The bulk modulus of 10 crystals that contain titanium is calculated one candidate after another with PBEsol in the unnamed plane-wave code, until one is within 6.00 GPa of 257.82 GPa. The table below lists the volume per atom of each candidate, taken from earlier calculations.

```
candidate           volume per atom (Å³)
Hf2TiC2N (P3m1)                    11.26
HfTiC (R3m)                        14.37
CaTi2PbO6 (P4mm)                   12.08
Ti2RuMo (Heusler)                  14.65
TiTa2Ru3 (P4/mmm)                  15.01
Ti2CuAg (P4mm)                     15.11
Hf3TiN4 (Cmmm)                     10.94
TiAlN2 (P4/mmm)                     8.92
ZrTiCo2Bi2 (P-4m2)                 18.47
TiW2 (I4/mmm)                      15.60
```

Earlier results for crystals that contain titanium show that those with a larger volume per atom mostly have a lower bulk modulus. This was used to guide the choice.

1. The search begins with HfTiC, which gives 142.70 GPa.
2. The result is too low, so a crystal with a smaller volume per atom is chosen next: Hf3TiN4, with 10.94 Å³. It gives 279.83 GPa.
3. A straight line through the last two results puts the target at a volume per atom of about 11.49 Å³. Of the crystals left, Hf2TiC2N comes nearest, at 11.26 Å³, and gives 259.12 GPa.

The result matches the target of 257.82 GPa, so this is the crystal sought. The search took three runs.